# A target ionisation energy among films that contain scandium

The task is to find which of 13 films that contain scandium has an ionisation energy of 6.54 eV, give or take 0.10 eV. Each candidate is calculated in turn with PBE, using Quantum ESPRESSO.

Here is the band gap for each candidate, as found in earlier calculations.

```
candidate          crystal structure                     film  band gap (eV)
Lu2Sc3N5(010)                   Immm                    6.9 Å          0.257
ScTlS2(11-20)               P6_3/mmc                    5.7 Å          1.441
Sc4AlN5(110)                  I4/mmm                    6.7 Å          0.557
KScBr4(010)                     Cmmm                    5.3 Å          2.695
ScGaO3(100)                     C2/m                   19.0 Å          3.403
Sc4AlInN6(010)                  Pmmn                    9.4 Å          1.175
YSc2InN4(110)                      –  10 Å, In at the surface          0.401
ScAl4N5(10-10)                     –  14 Å, Sc at the surface          1.644
Sc2O3(0001)                    P-3m1                    5.5 Å          3.934
Sc2BiN3(010)                    Immm                    7.2 Å          0.486
ScIn2N3(100)                  Cmc2_1                    5.3 Å          0.767
Lu2YSc3In3N9(010)                  –   7 Å, Lu at the surface          1.192
ScGa3N4(10-10)                     –  11 Å, Sc at the surface          1.302
```

In earlier results for films that contain scandium, the band gap and the ionisation energy have mostly risen together, so that a larger band gap meant a higher ionisation energy. The search follows this trend.

We start with ScAl4N5(10-10). Its ionisation energy is 3.59 eV. The result is below the target. Turning to a crystal with a larger band gap, we pick Sc2O3(0001) (3.934 eV) and get 7.06 eV. Joining the last two results with a straight line points to a band gap near 3.591 eV. The closest remaining candidate is ScGaO3(100), at 3.403 eV, which yields 6.45 eV. That result lies within the tolerance, which makes this crystal the one being sought. The search ends after three runs.